# Selecting from crystals of four elements by Young's modulus

Out of 12 crystals of four elements, one with a Young's modulus of 156.50 GPa is sought, within 5.00 GPa. Each candidate is calculated in turn with PET-OMat-S in UPET.

For each candidate, the mean nearest-neighbour distance is already known from previous calculations. The table lists these values.

| candidate | structure | mean nearest-neighbour distance (Å) |
|---|---|---|
| Cd2Hg2Te3Se | P3m1 | 2.81 |
| GaIn4Sb2P3 | Imm2 | 2.63 |
| MnZnAlCu | P4mm | 2.60 |
| Y2ScAlN4 | R-3m | 2.28 |
| In4CdP4S | R3m | 2.56 |
| CoNiPt2Ge4 | Pm | 2.42 |
| VAl4HgSe8 | F-43m | 2.56 |
| CuAgAu2Sn2 | Cmcm | 2.75 |
| RbKCo2F6 | Fm-3m | 2.25 |
| TiNiGePb | Pmn2_1 | 2.63 |
| CoNi4Pt3Si8 | Pm | 2.33 |
| Li2NbBiO6 | R3 | 1.99 |

Previous results for crystals of four elements suggest a link: a larger mean nearest-neighbour distance mostly comes with a lower Young's modulus. The choice of candidates follows this.

For a start, In4CdP4S is taken. Its Young's modulus is 71.88 GPa. The result is below the target. A crystal with a smaller mean nearest-neighbour distance is next, RbKCo2F6 at 2.25 Å, and it gives 85.74 GPa. That is too low, so the next candidate has a smaller mean nearest-neighbour distance: Li2NbBiO6, with 1.99 Å. It gives 159.69 GPa. This is the crystal the search was aiming for.